We want to know at which biaxial strain in the (110) plane the strain normal to the plane of TaRuPb2O6 (P4/mmm) comes to -1.025 %, allowing 0.200 % either way. r2SCAN calculations in VASP will tell us. The settings you can choose from are -2, -1, +1 and +2 %, and nothing in between can be run.

Starting at -1 %, we obtain 0.963 %. At this point the result is too high, and a crystal that is stretched in a plane usually gets thinner across it. The search therefore continues with +2 %, which yields -1.853 %.

A straight line through the last two runs reaches the target at about +1.1 %. The nearest available setting is +1 %, which gives -0.941 %. That meets the target of -1.025 % within the tolerance, and the search ends.

All runs so far are summarised below, listed in the order in which they were made.

```
strain (%)	normal strain (%)
-1	0.963
2	-1.853
1	-0.941
```